This search goes through 12 crystals of three elements, calculating one minimum direct gap at a time with PBEsol+D3(BJ) in SIESTA, until one comes within 0.1 eV of 2.6 eV.

We start from the formation energy of each candidate, which earlier calculations have already provided:

| candidate | structure | formation energy (eV/atom) |
|---|---|---|
| ZnSnO3 | R-3 | −1.75 |
| Cd4HgSe5 | I-4m2 | −0.42 |
| In2SeS | Cm | −0.54 |
| SrSi6N8 | Imm2 | −1.47 |
| Al2SbAs | R3m | −0.18 |
| CsPbF3 | cubic perovskite | −2.66 |
| Ag4SO | P-43m | 0.10 |
| Al5As2P3 | R3m | −0.45 |
| MgHgTe2 | I-42d | −0.38 |
| AlIn2Sb3 | I-4m2 | 0.00 |
| GaInSe2 | R3m | −0.48 |
| Ga2SeS | R3m | −0.64 |

We can narrow the search with a trend seen in earlier results for crystals of three elements: those with a higher formation energy mostly have a smaller minimum direct gap.

First, we calculate AlIn2Sb3. The result is 0.4 eV. Too low. The next choice is ZnSnO3, with a lower formation energy of −1.75 eV/atom, and it yields 1.4 eV. Since the result is below the target, we look for a lower formation energy. CsPbF3, at −2.66 eV/atom, gives 2.6 eV. This result meets the tolerance, so this crystal is the one we wanted.